HfSiO4 (Cmmm): reaching a set minimum direct gap by adjusting biaxial strain in the (001) plane

My target is a minimum direct gap of 4.672 eV for HfSiO4 (Cmmm), with a tolerance of 0.010 eV. I vary the biaxial strain in the (001) plane and calculate each setting with PBE0@PBE in GPAW. All structures were relaxed beforehand with PBE, and I kept them fixed for the calculations reported here. Runs are possible only at -3, -2, -1 and 0 %, so the answer has to come from these settings.

I started at 0 %, which gives 4.436 eV. First run: extreme setting, value too low. Remaining settings lie on one side. Run at -2 % gives 4.590 eV. Fitting a line to the last two runs puts the target at about -3.1 %, so I went to -3 % as the nearest setting. It gives 4.678 eV. Since this is within the tolerance, no further runs were needed.